Choosing the share of Zr replaced by Ti at which ZrHfS4 (P-3m1) attains a required lattice parameter a

We want the share of Zr replaced by Ti at which ZrHfS4 (P-3m1) has a lattice parameter a of 3.63 Å, within 0.01 Å. To find it, runs are made with PBE+D3(BJ) in the unnamed code. The choice of settings is limited to 0, 25, 50, 75 and 100 %, and no further values can be calculated.

A first calculation at 50 % yields 3.56 Å. The result falls short of the target, but it does not tell us which way to go. A second run at 100 % gives 3.50 Å. Since the last step took us the wrong way, the next run is on the other side, at 25 %. It yields 3.59 Å. Moving in the same direction, since the last step did not go far enough, we try 0 % and obtain 3.62 Å. This is within the tolerance of the target, and the search is complete.